**Finding the biaxial strain in its plane at which NbReS4 (single layer) reaches a given ionisation energy**

Using PBEsol in VASP, we search for the biaxial strain in its plane at which the ionisation energy of NbReS4 (single layer) lies within 0.01 eV of 5.65 eV. In this exercise the calculations can be carried out only at the settings 0, +1.2, +2.4 and +4.8 %, so the answer must be chosen from among these values.

We begin at 0 % and obtain 5.80 eV. The first run sat at the very edge of the available settings, and its value came out too high. That leaves only one direction in which to move, so the next run uses +2.4 %. The result is 5.65 eV. This is within the tolerance of the target, so the search ends here.